## Adjusting the biaxial strain in the (001) plane to reach a target volume per atom in Zr2N (rutile)

I looked for the biaxial strain in the (001) plane at which Zr2N (rutile) has a volume per atom of 15.1 Å³, allowing 0.1 Å³ either way, using PBEsol in VASP 6.6.1. The calculations can only be carried out at -4.5, -3, -1.5 and 0 %, so the answer is limited to these settings.

The first run, at 0 %, gave 15.7 Å³. It is known that stretching a crystal usually gives it more volume. As the value was too high, the next run used -1.5 %, and the result was 15.4 Å³. Drawing a straight line through the last two results, one arrives at about -3.0 %. The closest setting available is -3 %, and it gave 15.1 Å³. With this result the target is met within the tolerance, after three runs.

For completeness, the table below gives every run, in the order in which it was carried out.

```
strain (%)	volume per atom (Å³)
0	15.7
-1.5	15.4
-3	15.1
```